Search over strain along [010] under uniaxial stress for a set uniaxial stress in Sc5InN6 (P2/m)

The question is at what strain along [010] under uniaxial stress the uniaxial stress of Sc5InN6 (P2/m) reaches 4.0 GPa, to within 0.8 GPa. It is answered by calculations with r2SCAN in the unnamed code. Worth bearing in mind that runs are limited to -2, -1, +1 and +2 %.

We begin at +2 %, which gives 7.3 GPa.

+1 % was chosen next because more stretching needs more tensile stress and the last value was too high. It comes out at 3.8 GPa.

That is within the tolerance of the target, so the search stops here after two runs.